Calculations with PBEsol in VASP are used to find the share of Zr replaced by Ti at which the Grüneisen parameter of ZrH2 (I4/mmm) equals 1.220 within 0.006. The choice is limited to 0, 25, 75 and 100 %, since calculations are possible at these settings and at no others.

At 75 %, the first calculation gives 1.156.
That is too low, and one run does not show which way to go, so a second run follows at 100 %. It gives 1.118.
A linear estimate puts the target at roughly 33 %, so the next run is at 25 %, the closest setting. It gives 1.221.
Since the result is within the tolerance, the search ends.